Which of 17 crystals that contain boron has a minimum optical phonon frequency of 36 cm⁻¹, within 6 cm⁻¹? To find out, we calculate the minimum optical phonon frequency of one candidate after another with PET-OMat-S in UPET 0.3.1. The table below gives the bulk modulus of the candidates, as obtained in earlier calculations.

```
candidate   structure  bulk modulus (GPa)
AlGa2B2P5         R3m                98.6
CaTiB4C4         P4/m               162.5
MnFe2CoB2          Cm               181.1
Fe3CoB2          Fmm2               237.2
MnWB8            P2/m               238.3
AlB3As2P2         R3m               107.2
Ga3In2BSb6       Pmm2                45.1
B5As2N3          Imm2               197.2
Ag2B             Pnnm                99.3
AlB5P2N4           Cm               111.7
MnFeB8           P2/m               256.2
B5P4N              Cm               172.4
FeCo3B2          Fmm2               250.8
AlInBAs3           Cm                71.0
AlB2Sb2As        P3m1                82.7
Ga2BSbAs2          Cm                67.9
ScFe3B2        P6/mmm               203.2
```

Earlier results for crystals that contain boron show that those with a higher bulk modulus mostly have a higher minimum optical phonon frequency. This guides the choice of the next candidate.

We start with B5As2N3, which gives 185 cm⁻¹. This is too high, so a crystal with a lower bulk modulus is next: Ga3In2BSb6, whose bulk modulus is 45.1 GPa. It gives 35 cm⁻¹. This crystal is the one sought, and the search ends with two runs in total.